### Finding the share of In replaced by Al that gives In4AsP3 (Amm2) a target mean nearest-neighbour distance

The question here is at which share of In replaced by Al the mean nearest-neighbour distance of In4AsP3 (Amm2) reaches 2.48 Å, within 0.01 Å, and we answer it with PBEsol calculations in GPAW 26.7.0. Because runs can only be done at 0, 25, 50, 75 and 100 %, the question has to be settled at one of these settings.

At 50 %, the first calculation yields 2.43 Å. Since the value is too low and one point alone gives no direction, we try 25 % next, which yields 2.48 Å. This meets the tolerance, and the search is finished.